**Strain along [110] under uniaxial stress as a control on the volume per atom of ScPO4 (I4_1/amd)**

We ask at which strain along [110] under uniaxial stress the volume per atom of ScPO4 (I4_1/amd) reaches 10.853 Å³, within 0.005 Å³, and answer this with PET-OMat-S calculations in UPET 0.3.1. Calculations are available only at the following settings: -1.5, -0.75, 0, +0.75 and +1.5 %.

A first calculation at -0.75 % gives a value of 10.771 Å³. The current value is too low, and the physics offers a clear guide here: stretching a crystal usually gives it more volume. Following this, the search turns to 0 %, where the value is 10.797 Å³.

A linear estimate from the last two results places the target near +1.62 %. We therefore run at +1.5 %, the closest available setting, and obtain 10.851 Å³. This meets the target of 10.853 Å³ within the tolerance, which concludes the search after three runs.